## Setting the minimum direct gap of SnSeS (P3m1) through the choice of biaxial strain in the (0001) plane

At which biaxial strain in the (0001) plane does the minimum direct gap of SnSeS (P3m1) reach 2.08 eV, within 0.01 eV? HSE06@PBE calculations in GPAW 26.7.0 answer this. Before the property calculations, each structure was relaxed with PBE+D3(BJ). No setting other than -1.6, -0.8, 0, +0.8 and +1.6 % can be run.

The first run, at 0 %, gives 1.98 eV. That is too low, and one run does not show which way to go, so a second run follows at +0.8 %: 1.77 eV. The value moved away from the target, so we turn around and try −0.8 %, which gives 2.08 eV. The result is close enough to 2.08 eV, and the search ends here.